The aim was to identify, among 10 crystals of space group P3m1, a crystal whose volume per atom equals 14.24 Å³ to within 0.60 Å³. Calculations at the MACE-MPA-0 level were run with MACE 0.3.16 for one candidate at a time.

The mean atomic mass, already known for each candidate, is listed in the following table.

| candidate | mean atomic mass (u) |
|---|---|
| AlIn3As3N | 76 |
| CoPt4Ru2Si2Ge2 | 113 |
| CrMoCN | 43 |
| Hf3V2 | 127 |
| YGa4InN6 | 47 |
| LaGdSeO2 | 81 |
| Al3NiCu | 41 |
| Si5C3 | 22 |
| NbCrWN3 | 62 |
| ZrCdSb2 | 112 |

Among crystals of space group P3m1, a higher mean atomic mass has mostly been found together with a larger volume per atom in earlier results. The choice of the next candidate is guided by this.

1. A first calculation for ZrCdSb2 gave 30.78 Å³.
2. A result above the target was obtained, so Si5C3 was selected, having a lower mean atomic mass of 22 u. The calculation gave 12.20 Å³.
3. Drawing a straight line through the previous two results pointed to a mean atomic mass of about 32 u. Among those left, Al3NiCu (41 u) was closest. Its result was 14.21 Å³.

Al3NiCu gives 14.21 Å³ and thereby meets the target. The search was ended after three runs.